# Search over pressure for a target volume per atom in KNa3Ga6 (I4mm)

The aim is to determine the pressure for which KNa3Ga6 (I4mm) attains a volume per atom of 23.10 Å³, within a tolerance of 0.20 Å³. The calculations are carried out in UPET 0.3.1 with PET-OMat-S. Calculations are available only at the following settings: 0, 1.5, 3 and 4.5 GPa.

The initial setting is 1.5 GPa, and the corresponding result is 24.21 Å³.

So far the result is too high. It is known that pressure lowers the volume per atom. The search therefore moves to 4.5 GPa, which yields 22.31 Å³.

From the last two runs, a linear estimate puts the target at about 3.3 GPa. Of the settings available, 3 GPa lies closest, and there the result is 23.17 Å³.

This lies within the tolerance around the target of 23.10 Å³, and the search ends after three runs.